The band gap of crystals of space group P2_1/c and the choice of a crystal

Calculations with PBEsol in the unnamed code are used to find which of 10 crystals of space group P2_1/c has a band gap of 0.72 eV, within 0.10 eV. They are made for one candidate at a time. We begin from the volume per atom of the candidates, available from earlier calculations and listed below.

| candidate | volume per atom (Å³) |
|---|---|
| GeTe2O6 | 14.788 |
| CdP4 | 20.065 |
| BeCuN | 9.930 |
| TiSiO4 | 9.035 |
| HfTiPb2O6 | 12.867 |
| HfSe2 | 22.341 |
| MgInPO5 | 12.848 |
| HfS2 | 19.493 |
| ZrHfO4 | 12.595 |
| HfO2 | 11.424 |

Within crystals of space group P2_1/c, earlier results show a larger volume per atom mostly paired with a smaller band gap, and this is what guides the choice here.

Starting with HfO2, we find a band gap of 3.97 eV. Since the value is too high, the next candidate is CdP4, with a larger volume per atom of 20.065 Å³. Its result is 0.16 eV. A linear estimate from the last two results places the target near a volume per atom of 18.795 Å³. The closest candidate left is HfS2, with 19.493 Å³. It yields 0.68 eV. The result meets the target of 0.72 eV within the tolerance, and this crystal is the one sought.